Searching crystals of space group C2/m for a wanted formation energy

We search 8 crystals of space group C2/m for one whose formation energy equals −0.3582 eV/atom within 0.0700 eV/atom. Each candidate in turn gets a calculation with PBE in VASP.

Earlier calculations provide the following values of the mean nearest-neighbour distance for the candidates.

```
candidate  mean nearest-neighbour distance (Å)
Ca4NbBiS8                                2.574
Hf2TiN3                                  2.194
Pb2BiSbS6                                2.650
Ga2O3                                    1.890
LiHf2BiO6                                2.032
Mg2Ag5                                   2.900
Ge4Sn3Se7                                2.847
RbAu3S2                                  2.510
```

Earlier results for crystals of space group C2/m guide the search. In these crystals, the formation energy is mostly higher when the mean nearest-neighbour distance is larger.

The search starts with Mg2Ag5, whose formation energy comes out as −0.1806 eV/atom. Since the value is too high, we choose Ge4Sn3Se7, with a smaller mean nearest-neighbour distance of 2.847 Å. The calculation gives −0.2954 eV/atom. With this result, the search has found the crystal it needs.